**NaCNO (R3m): pressure required for a given effective hole mass**

The aim was to find the pressure at which the effective hole mass of NaCNO (R3m) reached 1.976 mₑ, within 0.030 mₑ. This was determined by calculations with r2SCAN in VASP. At no setting other than 0, 2.5, 5, 7.5 and 10 GPa was a run possible.

The first run, at 0 GPa, gave 2.328 mₑ. At the outermost setting, the first run had returned a value above the target. The search continued on the one remaining side with 2.5 GPa, which gave 2.112 mₑ. A straight line through the last two runs reached the target at about 4.1 GPa. The nearest available setting, 5 GPa, gave 1.960 mₑ. This was within the tolerance, and the search ended.